This search looked among 10 indium-doped crystals that contain arsenic for one with a substitution energy of 0.226 eV, within 0.020 eV, calculating one candidate after another with MACE-MPA-0 in MACE 0.3.16. The table below lists the change in volume per atom of each candidate, taken from earlier calculations.

\begin{tabular}{lrrr}
\hline
candidate & crystal structure & defect & change in volume (\%) \\
\hline
MgSnAs2 & I-42d & In-doped, cell of 32 atoms & 0.45 \\
CdSnAs2 & R-3m & In-doped, cell of 28 atoms & -0.05 \\
CdAs2 & I4\_122 & In-doped, cell of 24 atoms & 0.35 \\
KHgAs & P6\_3/mmc & In-doped, cell of 24 atoms & 0.27 \\
Al3Ga3As4P2 & P3m1 & In-doped, cell of 36 atoms & 1.31 \\
CdSiAs2 & I-42d & In-doped, cell of 32 atoms & -0.24 \\
BeCdGe2As4 & I-4 & In-doped, cell of 40 atoms & 0.23 \\
Ga6Sb2AsP3 & C2 & In-doped, cell of 36 atoms & 1.38 \\
Ni2BiAs & P-6m2 & In-doped, cell of 32 atoms & -0.96 \\
Ga2SbAs & P-4m2 & In-doped, cell of 32 atoms & 1.43 \\
\hline
\end{tabular}

The candidates were ordered using earlier results for indium-doped crystals that contain arsenic: in those, a larger change in volume per atom mostly meant a higher substitution energy.

For In-doped Ni2BiAs, the first candidate, the substitution energy came out as −0.224 eV. Being too low, the result pointed to a larger change in volume per atom. In-doped MgSnAs2 (0.45 %) was calculated next and gave −0.145 eV. The value was below the target. A larger change in volume per atom was needed, and In-doped Ga2SbAs, at 1.43 %, gave 0.232 eV. This one fell within the tolerance and was taken as the result of the search for 0.226 eV.